A crystal with a Young's modulus of 148 GPa, within 5 GPa, was searched for among 11 crystals of space group R-3. To this end, the Young's modulus was computed with GPAW, using PBEsol, for one candidate at a time. Values of the formation energy are available from earlier calculations for all candidates and are collected in the following table.

| candidate | formation energy (eV/atom) |
|---|---|
| MgTiSe3 | −1.09 |
| CaMgSi2O6 | −2.84 |
| MgTiS3 | −1.34 |
| AlInB2O6 | −2.45 |
| CaAl2SnO6 | −2.66 |
| Al6Ru | −0.26 |
| CaMgGe2O6 | −2.29 |
| ZrCu2WO6 | −1.94 |
| LiNbS3 | −1.04 |
| GePbB2O6 | −2.01 |
| PdPt2Te6 | −0.40 |

Among crystals of space group R-3, a higher formation energy has been found in earlier results to go mostly with a lower Young's modulus, and the selection was guided accordingly. The calculation for LiNbS3, chosen as the first candidate, yielded 61 GPa. Since the value fell short of the target, CaMgGe2O6, with a lower formation energy of −2.29 eV/atom, was calculated next, yielding 162 GPa. A straight line through the last two results put the target at a formation energy of about −2.12 eV/atom. Of the candidates left, GePbB2O6 came nearest, at −2.01 eV/atom, and gave 151 GPa. This crystal is therefore the one that was sought, and the search was ended.